The question here is at which strain along [110] under uniaxial stress the volume per atom of K2SnCl6 (Fm-3m) reaches 24.87 Å³, within 0.02 Å³. Calculations with LDA in VASP are used to answer it. Calculations are available only at the following settings: -1.2, 0, +1.2 and +2.4 %.

The search opens with a run at 0 %, which gives 24.99 Å³. With the result too high, we can rely on a simple physical fact: stretching a crystal usually gives it more volume. The setting that this suggests next is −1.2 %, and it gives 24.86 Å³. This is close enough to 24.87 Å³ to end the search, which took two runs in total.